Which biaxial strain in the (0001) plane gives Nb2CN (R-3m) a volume per atom of 10.59 Å³, within 0.01 Å³? This is found by calculation, with PBEsol in VASP 6.6.1. Runs are possible only at -2.25, -1.5, -0.75 and 0 %.

A first run is made at 0 %. It gives 10.76 Å³.

So far the result is too high. It is known that stretching a crystal usually gives it more volume. The search therefore moves to -0.75 %, which gives 10.67 Å³.

The last two runs, joined by a straight line, point to about -1.42 %. The run is made at -1.5 %, the nearest setting, and gives 10.59 Å³.

This is close enough, and the search ends.